# Finding the strain along [11-20] under uniaxial stress at which YSc2In2N5 (R3m) reaches a set minimum direct gap

This search looks for the strain along [11-20] under uniaxial stress that gives YSc2In2N5 (R3m) a minimum direct gap of 1.731 eV, within 0.002 eV. All runs use PBE in CP2K 2026.2. Geometry relaxation was done separately, using PBEsol. The choice is limited to -0.75, 0, +0.75 and +1.5 %. Runs at other settings are not possible.

Starting point: 0 %. Result: 1.725 eV. This is too low. One run does not show which way to go, so a second run is made at +1.5 %. It gives 1.735 eV. Drawing a straight line through the two latest runs points to about +0.90 %. So the next run is at +0.75 %, which gives 1.730 eV. The value is within the tolerance. The target was 1.731 eV. Runs made: three runs.

Each run from the steps above is listed here. The order is the order of the runs.

| strain (%) | minimum direct gap (eV) |
|---|---|
| 0 | 1.725 |
| 1.5 | 1.735 |
| 0.75 | 1.730 |